The biaxial strain in the (010) plane is sought at which the density of ScTaPb2O6 (Amm2) comes to 8.45 g/cm³, to within 0.02 g/cm³. Runs use SevenNet-l3i5 with SevenNet. The answer is limited to the computed settings, which are 0, +1.2, +2.4 and +3.6 %.

Starting at +2.4 %, the run gives 8.32 g/cm³. The value so far is too low. Since stretching a crystal usually lowers its density, the next run uses +1.2 %, which gives 8.46 g/cm³. The result lies within the tolerance, and the search stops here.